Tuning the lattice parameter b of YNbO4 (Cmmm) by pressure

For YNbO4 (Cmmm), the pressure is sought at which the lattice parameter b equals 6.982 Å within a tolerance of 0.005 Å. The lattice parameter b is calculated with LDA using SIESTA. Calculations are available only at 0, 1.5, 3 and 4.5 GPa.

At 0 GPa, the starting point, the calculation gives 7.018 Å.

Pressure usually shortens the lattice parameters, as is known. As the value so far is too high, the search continues with 1.5 GPa, which produces 6.993 Å.

The result approached the target without reaching it, so the search continues in the same direction. At 3 GPa the value is 6.968 Å.

Although 6.982 Å lies between the results for 1.5 GPa and 3 GPa, which are adjacent among the available settings, both results lie outside the tolerance. The best available setting is therefore 1.5 GPa, with 6.993 Å. Linear interpolation between the two gives approximately 2.2 GPa as the point where the target would be met.